**Finding the share of S replaced by Se at which Sb2S3 (single layer) attains a chosen lattice parameter b**

This section concerns the share of S replaced by Se needed for the lattice parameter b of Sb2S3 (single layer) to reach 13.9521 Å, within a tolerance of 0.0050 Å. I ran PBEsol calculations in VASP at successive settings. Calculations can be carried out only at the following settings: 0, 16.7, 66.7, 83.3 and 100 %.

I started the search at 66.7 %, which gave 14.0987 Å. With the result above the target and no direction yet known, I tried 16.7 % next, which gave 13.9551 Å. This is close enough to 13.9521 Å to fall within the tolerance, so no further runs were needed.